# Searching crystals that contain tantalum for a target Young's modulus

Calculations with UPET 0.3.1 at the PET-OMat-S level are applied to 15 crystals that contain tantalum, one at a time, to find a crystal whose Young's modulus is 495.71 GPa within 20.00 GPa.

Earlier calculations provide the formation energy for every candidate, as summarised below.

| candidate | formation energy (eV/atom) |
|---|---|
| TiTaC (R3m) | -0.609 |
| Ti2TaNiSi4 (Pm) | -0.487 |
| TaIr3 (Cu3Au type) | -0.687 |
| Ti2TaNbAl4Ru8 (I4/mmm) | -0.721 |
| TiTaAl9Mo (Fmm2) | -0.349 |
| TaMnAl10 (P312) | -0.145 |
| TaVTe5Se3 (P1) | -0.318 |
| TaW2N3 (I4/mmm) | -0.337 |
| Ta2Nb3MoC6 (P3m1) | -0.456 |
| ZrHf2TaSi8 (C222) | -0.481 |
| Ta3Cr3Ga2 (Pmm2) | 0.026 |
| Ta3Nb2Ru5 (P2/m) | -0.309 |
| TiTaNbC3 (P-3m1) | -0.713 |
| Ta3Te5Se (Cm) | -0.316 |
| Ta2WN3 (P-6m2) | -0.862 |

For crystals that contain tantalum, earlier results show that the formation energy and the Young's modulus mostly move in opposite directions, with a higher formation energy usually coinciding with a lower Young's modulus, and the search made use of this.

Calculated first, TaW2N3 has a Young's modulus of 223.79 GPa. Since the target is undershot, the next candidate is Ti2TaNbAl4Ru8, whose formation energy is lower at -0.721 eV/atom, and it returns 259.15 GPa. The value lies below the target, which points to a candidate whose formation energy is lower. For Ta2WN3, with -0.862 eV/atom, the result is 492.32 GPa. The crystal thus satisfies the requirement, and the search concluded after three runs.